# Searching crystals that contain niobium for a target formation energy

Search over 11 crystals that contain niobium. Target formation energy: −1.4836 eV/atom within 0.0300 eV/atom. Each candidate is a separate PET-MAD-S 1.6 calculation in UPET. Known mean atomic mass of each candidate:

| candidate | mean atomic mass (u) |
|---|---|
| ScNbSi2 (Pmn2_1) | 48.51 |
| TiTaNbC3 (I4mm) | 59.63 |
| Ti3Nb3Al2C4 (P3m1) | 43.69 |
| NbWSi2Ge2 (P4mm) | 79.70 |
| NbW3Si6Ge2 (Cm) | 79.85 |
| Ti2NbCN2 (Imm2) | 38.11 |
| TaNbSi2 (R-3m) | 82.51 |
| NbW2Mo2 (Fmmm) | 130.50 |
| Nb12Al2GaSn (Fm-3) | 84.83 |
| Ta2Nb2WC5 (R-3m) | 79.16 |
| TaNbSe3 (P2_1/m) | 102.15 |

The search relies on earlier results for crystals that contain niobium. In these, the formation energy is mostly higher where the mean atomic mass is higher.

The first candidate is Ta2Nb2WC5. Its formation energy comes out as −0.5302 eV/atom. That is too high. Next comes a crystal with a lower mean atomic mass: Ti2NbCN2, at 38.11 u. It gives −1.4923 eV/atom. This is the crystal that was looked for. The search ends here.